**Which strain along [010] under uniaxial stress brings Hf2TiSnO8 (Immm) to the desired density**

For Hf2TiSnO8 (Immm), the aim was to find the strain along [010] under uniaxial stress at which the density reaches 7.59 g/cm³, to within 0.01 g/cm³. The calculations were made with PBEsol in VASP 6.6.1. Only the settings -0.75, 0, +0.75 and +1.5 % can be run, and no values in between.

The starting point was 0 %, where the result was 7.62 g/cm³. It is known that stretching a crystal usually lowers its density. As the value was too high, the next run used +0.75 %, and the result was 7.58 g/cm³. The target is therefore reached at +0.75 %, where the value is 7.58 g/cm³. This required two runs. If one interpolates between the runs, a value of exactly 7.59 g/cm³ corresponds to about +0.563 %.